Exercise: the biaxial strain in the (0001) plane that gives Li16Nb2N8O (R-3) a chosen volume per atom

At what biaxial strain in the (0001) plane is the volume per atom of Li16Nb2N8O (R-3) equal to 9.64 Å³, within 0.02 Å³? We answer with PET-OMat-S runs in UPET 0.3.1. The available settings are limited to -1.6, -0.8, 0, +0.8 and +1.6 %.

At 0 %, the first run gives 9.74 Å³. The value is too high. We know that stretching a crystal usually gives it more volume, so -0.8 % is the setting to try, and it yields 9.65 Å³. This lies within the tolerance, so the search ends after two runs.